Choice of biaxial strain in its plane for a target mean nearest-neighbour distance in WTeSe (single layer)

For WTeSe (single layer) I look for the biaxial strain in its plane that brings the mean nearest-neighbour distance to 2.6072 Å within 0.0010 Å. The runs are Stillinger-Weber calculations done in LAMMPS. For this question I am restricted to runs at -0.5, 0, +0.5 and +1 %.

The run at -0.5 % comes first and gives 2.5890 Å. The value so far is too low. Since stretching a crystal usually moves its atoms apart, I move to 0 %, which gives 2.5965 Å.

A linear estimate from the last two runs puts the target near +0.71 %. I run at +0.5 %, the closest available setting, and get 2.6039 Å. The direction was right but the step too short. At +1 %, further on, the result is 2.6113 Å. I end the search without a match. Between +0.5 % and +1 %, two neighbouring settings, the result passes 2.6072 Å, yet both fall outside the tolerance. Of the two, +0.5 % comes closest with 2.6039 Å. Interpolating linearly, I place the target at about +0.72 %.

The table below gathers every run from this entry, in the order I carried them out.

| strain (%) | mean nearest-neighbour distance (Å) |
|---|---|
| -0.5 | 2.5890 |
| 0 | 2.5965 |
| 0.5 | 2.6039 |
| 1 | 2.6113 |